Target: a volume per atom of 27.02 Å³ for Ga3InSb2As2 (Pm), with a tolerance of 0.02 Å³. The setting to vary is the share of Ga replaced by Al, and the calculations use PET-OMAD-S in UPET. The settings available for the runs are 0, 33.3, 66.7 and 100 %, and no others.

The search opens with a run at 100 %, which gives 27.11 Å³.
The value from the first run, made at the extreme setting, is too high. With only one direction left, we take 33.3 % next. The result is 26.98 Å³.
Following a straight line through the two latest results, the target should lie near 54 %. The run at 66.7 %, the nearest setting, gives 27.08 Å³.
We end the search without a match. The neighbouring settings 33.3 % and 66.7 % bracket the target of 27.02 Å³, yet both miss the tolerance. 33.3 % comes closest, giving 26.98 Å³, and a linear estimate puts the target at about 47 %.